**Adjusting biaxial strain in the (0001) plane to reach a target minimum direct gap in WMoTe2Se2 (P-6m2)**

For WMoTe2Se2 (P-6m2), the biaxial strain in the (0001) plane is varied until the minimum direct gap comes to 0.74 eV within 0.02 eV, with each run calculated by LDA in VASP. For now, the runs are limited to the settings -1.2, 0, +1.2 and +2.4 %.

The search begins at 0 %, which gives 0.90 eV. Next comes +1.2 %, because the value is too high and one run alone does not tell which way to go. This gives 0.75 eV. Being within the tolerance, this result concludes the search.